Which biaxial strain in its plane gives InBiBr6 (single layer) a band gap of 2.75 eV, allowing 0.01 eV? The answer comes from calculations with LDA, run in SIESTA. Runs can only be done at 0, +1.2, +2.4 and +4.8 %. Nothing in between is available.

At 0 %, the first calculation yields 2.70 eV. Run 1 was at an end of the available range. The value was too low. The search continues on the one remaining side. Setting +2.4 % gives 2.81 eV.

Joining the last two results by a straight line gives about +1.1 % for the target. At +1.2 %, the nearest setting, the result is 2.75 eV. The target of 2.75 eV is met within the tolerance, and the search finishes after three runs.